The question is which of 8 crystals that contain tin has a band gap of 1.8 eV, within 0.1 eV. The band gap is calculated for one candidate at a time with LDA in VASP 6.6.1. Structural relaxation had been performed separately, with PBE, before the values reported here were computed. For all candidates, the mean atomic mass is available beforehand, as listed below.

```
candidate  structure  mean atomic mass (u)
Si3SnO8         Fmm2                  27.6
Si4GeSnC4         Cm                  35.2
ZrSnSe4        P-4m2                  87.6
SnS2O6          Pa-3                  31.0
SiSn3O8         Immm                  42.7
Ge3Sn            R3m                  84.1
Si4Ge3Sn        P3m1                  56.1
Hf2SnO6         Immm                  63.5
```

Earlier results show a trend for crystals that contain tin: those with a higher mean atomic mass mostly have a smaller band gap. Candidates are chosen with this in mind.

The search starts with ZrSnSe4, for which the calculation gives 0.0 eV. As the value is too low, a candidate with a lower mean atomic mass is selected, namely SiSn3O8, with 42.7 u. Its result is 1.2 eV. To bring the result up, a candidate with a lower mean atomic mass is needed. The next calculation is for SnS2O6, with a mean atomic mass of 31.0 u, and gives 1.8 eV. With this result inside the tolerance, the search identifies this crystal as the one sought.